Finding the biaxial strain in the (001) plane that gives Mg2SiSnN4 (I-4) the wanted effective hole mass

Our goal here: an effective hole mass of 1.001 mₑ for Mg2SiSnN4 (I-4), within 0.010 mₑ, by choosing the right biaxial strain in the (001) plane. All runs are done with PBE+D3 in CP2K 2026.2. We did not relax the structures with the same method. They had already been relaxed with PBEsol. You can pick from -2, -1, 0, +1 and +2 %, and no other settings are possible for the runs.

Our starting point is 0 %, with a result of 1.068 mₑ.

We are above the target and do not yet know which way to go, so we also run at +2 %. That gives 1.000 mₑ.

This is within the tolerance of the target, so the search stops here.

For the record, interpolation between runs gives about +1.97 % for exactly 1.001 mₑ.